### Searching crystals that contain gallium for a target bulk modulus

To find which of 11 crystals that contain gallium reaches a bulk modulus of 71.3 GPa within 6.0 GPa, the candidates are calculated one after another with MACE 0.3.16 at the MACE-MPA-0+D3(BJ) level. As a starting point, the volume per atom of every candidate is available from earlier calculations, and these values are given in the following table.

```
candidate             volume per atom (Å³)
Al3Ga2As3P2 (R3m)                     21.7
Al4Ga2In2Te3Se5 (Pm)                  28.0
Ga5BN6 (R3)                           10.2
Ga2InN3 (Imm2)                        12.7
Ga4Te2SeS (Pm)                        26.1
AlGaP2S8 (C2)                         21.3
ScZnGaO4 (Imma)                       11.4
GaIn3Se2S2 (P3m1)                     27.2
Ga8Se5S3 (P3m1)                       23.7
Ga4Te3S (Cm)                          27.4
GaBSbP (P3m1)                         19.3
```

For crystals that contain gallium, earlier results show that the volume per atom and the bulk modulus mostly move in opposite directions, with a larger volume per atom usually coinciding with a lower bulk modulus, and the search made use of this.

Beginning with Ga2InN3, one obtains a bulk modulus of 147.1 GPa. Too high a result leads next to AlGaP2S8, whose volume per atom of 21.3 Å³ is larger, and the calculation gives 32.8 GPa. Joining the last two results by a straight line suggests a volume per atom near 18.4 Å³. The nearest remaining candidate is GaBSbP, with 19.3 Å³, for which the result is 81.6 GPa. Taken together, the results obtained so far and the rule that guided the search place the desired crystal at a volume per atom between 19.3 Å³ and 21.3 Å³, yet none of the untried candidates falls within that window. The closest value came from GaBSbP, at 81.6 GPa.